The search covers 14 crystals that contain cobalt. Sought: a Debye temperature of 237.93 K within 9.00 K, calculated with SevenNet-0 in SevenNet, one candidate per run. Candidates and their mean nearest-neighbour distance from prior calculations:

| candidate | mean nearest-neighbour distance (Å) |
|---|---|
| NbCo2Pt (P4/mmm) | 2.66 |
| CoRuSn8 (I-4c2) | 2.73 |
| Fe2Co5Ni3 (P3m1) | 2.42 |
| Co4B3 (C2/c) | 1.99 |
| Mn4Co8Pb3Sb (Pm-3m) | 2.61 |
| TiCo2Sn (Heusler) | 2.64 |
| Fe3CoNi2 (P4/mmm) | 2.51 |
| Mn5In6Co (Immm) | 2.69 |
| CoRh2 (fluorite) | 2.44 |
| MgCo3O4 (Cm) | 1.99 |
| CoCu3 (Cmmm) | 2.48 |
| CoNi4Pt3Si8 (Cm) | 2.34 |
| FeCo4Ni (P3m1) | 2.45 |
| TaCoW2 (F-43m) | 2.71 |

The choice of candidate relies on earlier results for crystals that contain cobalt, in which a larger mean nearest-neighbour distance mostly came with a lower Debye temperature. Starting with NbCo2Pt, the Debye temperature comes out as 288.85 K. The result is too high. The next candidate is CoRuSn8, with a larger mean nearest-neighbour distance of 2.73 Å. It gives 152.82 K. Linear estimate from the last two results: mean nearest-neighbour distance about 2.69 Å. Closest remaining candidate Mn5In6Co (2.69 Å) gives 236.04 K. This crystal meets the target within tolerance, found after three runs. End of search.